### Selecting from crystals that contain indium by elastic constant C11

The search covers 11 crystals that contain indium. For each candidate, the unnamed code calculates the elastic constant C11 with r2SCAN. The target is 39 GPa, with a tolerance of 6 GPa.

Earlier calculations give the volume per atom for every candidate. They are listed below.

```
candidate           volume per atom (Å³)
In3AsP2 (P3m1)                      26.6
ThIn4C4 (I4/m)                      16.4
ScInCu2O4 (P-3m1)                   13.2
AgInTe2 (I-42d)                     34.1
Cs2InSbBr6 (Fm-3m)                  39.7
LiIn2BiSe2 (I-4m2)                  30.1
AlGa3In2Sb6 (P3m1)                  31.1
InCuAg2 (I-4m2)                     16.9
InAg2Au (P-3m1)                     18.9
AlInCu2O4 (P-3m1)                   11.8
In5Sb2P3 (I-4m2)                    29.3
```

For crystals that contain indium, earlier results show a trend. Where the volume per atom is larger, the elastic constant C11 is mostly lower. The choice of candidates follows this trend.

The first calculation is for ScInCu2O4. The elastic constant C11 is 206 GPa.

The value is too high. AgInTe2 is calculated next, because its volume per atom of 34.1 Å³ is larger. The result is 53 GPa.

The value exceeds the target. A crystal with a larger volume per atom is chosen next: Cs2InSbBr6, at 39.7 Å³. It gives 42 GPa.

This crystal meets the tolerance. The search among candidates is complete.